**Searching among crystals of space group R32 for a target band gap**

The question is which of 14 crystals of space group R32 reaches a band gap of 2.27 eV, to within 0.10 eV. Each candidate is calculated in turn using PBE in VASP. Earlier calculations provide the volume per atom of each candidate, as listed below.

```
candidate,volume per atom (Å³)
Ca2Au3Sb3O8,15.307
LiTiC2O6,10.175
YAl2BiO6,10.729
Pt6TeSe5,19.913
LaYSc2O6,13.167
YAl2InO6,10.334
Ba2Au3Sb3O8,16.657
Al5GaN6,10.213
Ba2Sc3Au3O8,16.280
AlIn3O6,12.042
LaSc2BiO6,13.522
Zn5Si,16.431
CaZrFe2O6,11.329
Sr2Au3Sb3O8,15.759
```

The choice was guided by earlier results for crystals of space group R32, among which those with a larger volume per atom mostly have a smaller band gap.

The first calculation, for LaSc2BiO6, gives 1.87 eV. Too low, so a crystal with a smaller volume per atom is tried: AlIn3O6, at 12.042 Å³, which gives 1.57 eV. The result for AlIn3O6 moved away from the target, against the rule of thumb, so the volume per atom is not all that counts. The search continues. Since the value is too low, the next candidate is YAl2InO6, with a smaller volume per atom of 10.334 Å³. Its result is 2.23 eV. This crystal is therefore the one the search was looking for.